### Search among crystals of four elements for a given effective electron mass

Search among 9 crystals of four elements for an effective electron mass of 0.27 mₑ, within 0.02 mₑ. Each candidate is calculated separately with HSE06, using VASP 6.6.1. The structures used here are those relaxed with r2SCAN.

The table gives the band gap of the candidates, taken from earlier calculations.

| candidate | band gap (eV) |
|---|---|
| Ga4BSb2As3 (R3m) | 0.42 |
| CaCdC2O6 (R-3) | 5.55 |
| Pb4TeSO10 (Cm) | 2.86 |
| ZrHf2GeO8 (C2/m) | 4.06 |
| Ca6Si2SO (C2/m) | 1.17 |
| LaZnPO (R-3m) | 1.99 |
| Al2CuAsSe2 (I-4m2) | 1.84 |
| Ag2BiSbO4 (C2) | 2.06 |
| MgAg2SnSe4 (I-4) | 1.33 |

Within crystals of four elements, earlier results show that candidates with a larger band gap mostly have a larger effective electron mass. The next candidate is chosen accordingly.

1. The first candidate is MgAg2SnSe4. Its effective electron mass comes out at 0.14 mₑ.
2. The last result is too low, so the next candidate has a larger band gap: Ag2BiSbO4, with 2.06 eV. It gives 0.65 mₑ.
3. A straight line through the last two results puts the target at a band gap of about 1.52 eV. Of the remaining candidates, Al2CuAsSe2 comes nearest (1.84 eV). It gives 0.21 mₑ.
4. The value is below the target. The next candidate, LaZnPO, has a larger band gap of 1.99 eV and yields 0.28 mₑ.

The result is within the tolerance, so this is the crystal that was looked for.